**Identification of a crystal with a given minimum direct gap among crystals of space group R-3m**

The search concerned 11 crystals of space group R-3m. A minimum direct gap of 5.557 eV, with a tolerance of 0.200 eV, was to be found, and the candidates were calculated one at a time at the HSE06@PBE level with GPAW 26.7.0. The crystal structures had been relaxed beforehand with PBEsol.

The following table lists the candidates together with their known mean atomic mass.

| candidate | mean atomic mass (u) |
|---|---|
| NaRhO2 | 39 |
| LaAlH6 | 21 |
| YSb5O12 | 49 |
| Ge2TeSe | 88 |
| SrMgSe2 | 67 |
| ZnSnN2 | 53 |
| SrPbSe2 | 113 |
| RbYO2 | 52 |
| BaSrF4 | 50 |
| K2BrCl | 48 |
| NaAgBr2 | 73 |

Since, for crystals of space group R-3m, a higher mean atomic mass has mostly been accompanied by a smaller minimum direct gap in earlier results, candidates are chosen with this in view.

The search was started with BaSrF4. Its minimum direct gap was found to be 8.938 eV.

A result above the target was obtained, so Ge2TeSe was selected, having a higher mean atomic mass of 88 u. The calculation gave 0.453 eV.

Drawing a straight line through the previous two results pointed to a mean atomic mass of about 65 u. Among those left, SrMgSe2 (67 u) was closest. Its result was 3.301 eV.

A result below the target was obtained, so RbYO2 was selected, having a lower mean atomic mass of 52 u. The calculation gave 5.495 eV.

This crystal meets the tolerance and is recorded as the result of the search, which required four runs.